## Finding the strain along [111] under uniaxial stress that gives SrTiO3 (cubic perovskite) a target transverse strain

The study seeks the strain along [111] under uniaxial stress at which SrTiO3 (cubic perovskite) has a transverse strain of 0.36 %, within 0.07 %. We run PBE in GPAW to find it. Runs are available at -3, -1.5, +1.5 and +3 % and at no other setting.

At +3 %, the first calculation yields −0.68 %. With the value too low, the study turns to the side that the physics favours, because a crystal that is stretched in one direction usually shrinks across it. It runs −1.5 % and obtains 0.36 %. This is within the tolerance, so the search ends.